Calculations with SevenNet-0 in SevenNet 0.13.0 are used to find, among 14 crystals that contain bismuth, a crystal with a longitudinal speed of sound of 2.4 km/s, within 0.1 km/s. The candidates are treated one at a time. Values of the mean nearest-neighbour distance, obtained in earlier calculations, are available for all candidates and are given below.

\begin{tabular}{lrr}
\hline
candidate & structure & mean nearest-neighbour distance (Å) \\
\hline
InNi2AuBi & P3m1 & 2.64 \\
ZnSnBi2O6 & R3 & 2.12 \\
YBiO3 & P-3m1 & 2.35 \\
Li3LaBiP & P3m1 & 2.71 \\
KBiO2 & R-3m & 2.54 \\
ScFeBiSbO6 & R3 & 2.05 \\
LiBi & P4/mmm & 3.18 \\
InBi & zinc blende & 2.97 \\
NaFe4BiO8 & R3m & 2.03 \\
LaAl2BiO6 & P4/mmm & 2.05 \\
SrCaBi & I4/mmm & 3.28 \\
Bi4TeSeO4 & Cmmm & 2.56 \\
Sr2TaBiO6 & R-3 & 2.15 \\
Sc2InBiO6 & Cm & 2.11 \\
\hline
\end{tabular}

In selecting candidates, use is made of the observation, based on earlier results for crystals that contain bismuth, that a larger mean nearest-neighbour distance is mostly associated with a lower longitudinal speed of sound.

As the first candidate, Sr2TaBiO6 is calculated, yielding a longitudinal speed of sound of 5.1 km/s. This value is too high, so a crystal with a larger mean nearest-neighbour distance is considered next: LiBi, whose mean nearest-neighbour distance is 3.18 Å. It gives 2.5 km/s. The deviation from the target lies within the tolerance. This crystal is accordingly the one sought, found after two runs.